Goal: a volume per atom of 11.287 Å³ for Sc3InN4 (Pm-3m), within 0.050 Å³, by tuning the pressure. Calculations: MACE-MPA-0 in MACE 0.3.16. Runs are possible at 0, 5, 10, 15 and 20 GPa and at no other setting.

First setting tried: 5 GPa. Result: 11.527 Å³. The current value is too high, and pressure lowers the volume per atom. That points me to 10 GPa, which came out at 11.282 Å³. This is within tolerance, so the search ends after two runs.